The objective is a volume per atom of 11.548 Å³ for PdH12C12N2Cl4 (P-1), to within 0.007 Å³, by adjusting the biaxial strain in the (001) plane. Each run is an rVV10 calculation in the unnamed code. Only the following settings can be evaluated: -1, -0.5, 0, +0.5 and +1 %.

A first calculation at 0 % yields 11.490 Å³. At this stage the result is too low. It is known that stretching a crystal usually gives it more volume. The search therefore moves to +0.5 %, where the value is 11.505 Å³. The direction was correct but the step too short. Continuing to +1 % gives 11.550 Å³. The result is close enough to the target, and the search stops after three runs. An interpolation between the runs places the exact value of 11.548 Å³ at approximately +0.978 %.

The table below lists each run described above, in the order performed.

| strain (%) | volume per atom (Å³) |
|---|---|
| 0 | 11.490 |
| 0.5 | 11.505 |
| 1 | 11.550 |